How the biaxial strain in the (0001) plane changes the volume per atom of WS2 (P6_3/mmc)

Which biaxial strain in the (0001) plane gives WS2 (P6_3/mmc) a volume per atom of 17.7 Å³? We accept any result within 0.1 Å³. To find out, we run r2SCAN+D3(BJ) calculations in VASP. Keep in mind that only a few settings are available. They are -0.75, 0, +0.75 and +1.5 %.

Let us start with 0 %. The result is 18.0 Å³.

The current value is too high. Here the physics helps, since stretching a crystal usually gives it more volume. The next setting is therefore -0.75 %. It gives 17.7 Å³.

This value lies within the tolerance. The search ends after two runs.